We look for the biaxial strain in the (0001) plane at which the mean nearest-neighbour distance of RbPb2PBr2 (P-6m2) reaches 3.1596 Å within 0.0020 Å, and answer this with PET-MAD-S 1.6 calculations in UPET. Only the settings -2, -1, 0, +1 and +2 % are open to calculation.

Our first run uses 0 % and returns 3.1519 Å. The value so far is too low. Since stretching a crystal usually moves its atoms apart, the next run moves to +2 %, which gives 3.1761 Å. From a linear estimate through the last two runs, the target lies at about +0.6 %. The closest setting we can use is +1 %, which gives 3.1639 Å. The search ends without a match. Between 0 % and +1 % the results pass 3.1596 Å, but neither is close enough. The best of them is +1 %, which gives 3.1639 Å. Interpolating linearly between the two results gives roughly +0.6 % for the target.